We want to find the biaxial strain in the (010) plane at which the strain normal to the plane of W3MoTe8 (Imm2) comes to -0.54 %, to within 0.10 %, and use r2SCAN+rVV10 calculations in VASP 6.6.1 for this purpose. Runs exist for -2, -1, +1 and +2 % and for no other settings, so the question has to be answered on this grid.

The first run, at -1 %, gives 0.53 %. Our current result is too high. We know from physics that a crystal that is stretched in a plane usually gets thinner across it. This points to +2 % as the next setting, and the calculation gives -0.99 %. A straight line through the last two runs reaches the target at about +1.1 %. The nearest setting available is +1 %, which gives -0.49 %. This agrees with the target within the tolerance, which concludes the search.

All of the runs discussed so far are collected in the following table in the order they were carried out.

| strain (%) | normal strain (%) |
|---|---|
| -1 | 0.53 |
| 2 | -0.99 |
| 1 | -0.49 |